**The band gap of ZnSiN2 (P3m1) as a function of biaxial strain in the (0001) plane: work so far**

We want to find the biaxial strain in the (0001) plane at which the band gap of ZnSiN2 (P3m1) comes to 2.25 eV, to within 0.02 eV, using HSE06@PBE calculations in GPAW 26.7.0. We did not relax the structures with the same method. They had been relaxed with PBEsol before these calculations. The available settings are -2, -1, 0, +1 and +2 %, and any answer must come from this list.

The first run, at -2 %, gives 2.38 eV. The first run already used the setting at the end of the range, and its value came out too high. Only settings on one side remain, so the next run used 0 %, which gave 2.25 eV. This lies close enough to the target value of 2.25 eV, so no further runs are needed.